For LiDyPd4 (F-43m), we look for the biaxial strain in the (001) plane that brings the density to 9.347 g/cm³, within 0.010 g/cm³. The runs are done with PET-OMat-S in UPET 0.3.1. Runs can only be done at -2.25, -1.5, -0.75 and 0 %. Nothing in between is available.

A first run at -0.75 % gives a value of 9.265 g/cm³.

We know that stretching a crystal usually lowers its density. With the value so far too low, the next setting to try is -1.5 %. It gives 9.320 g/cm³.

Right direction, but too short a step. The run at -2.25 %, further on, yields 9.377 g/cm³.

The search ends without a setting inside the tolerance. 9.347 g/cm³ falls between the results for -2.25 % and -1.5 %. Closest: -1.5 %, with 9.320 g/cm³. Interpolating linearly between the two gives roughly -1.86 %.

Each run described in this section is given in the table, ordered by when it was made.

```
strain (%)  density (g/cm³)
-0.75                 9.265
-1.5                  9.320
-2.25                 9.377
```